Finding the biaxial strain in the (100) plane that gives ZrTi7Si8 (Amm2) the volume per atom we want

The question here is simple: which biaxial strain in the (100) plane gives ZrTi7Si8 (Amm2) a volume per atom of 14.615 Å³, to within 0.020 Å³? We answer it step by step with PBEsol calculations in Quantum ESPRESSO 7.5. We are limited to a fixed set of settings here, namely -2.4, -1.6, -0.8 and 0 %, so no other values can be chosen.

A first run at 0 % returns 14.733 Å³. At the moment the value is too high. It helps to recall that stretching a crystal usually gives it more volume. Following this, we choose -0.8 %, and the result is 14.607 Å³.

This is within the tolerance, so the search ends here. An interpolation between the runs suggests that exactly 14.615 Å³ lies at about -0.749 %.